Which strain along [1-100] under uniaxial stress brings the uniaxial stress of TiVCN (R3m) to -2.8 GPa within 0.6 GPa? GFN1-xTB runs in tblite 0.8.0 decide it. Settings other than -2, -1, +1 and +2 % cannot be run.

Start at +1 %, giving 3.0 GPa. More stretching needs more tensile stress. With the value too high, this points to -2 %, which gives -6.3 GPa. The last two points, joined by a straight line, give about -0.9 %. Closest available is -1 %, giving -3.1 GPa. The target of -2.8 GPa is met within tolerance, so the search stops here.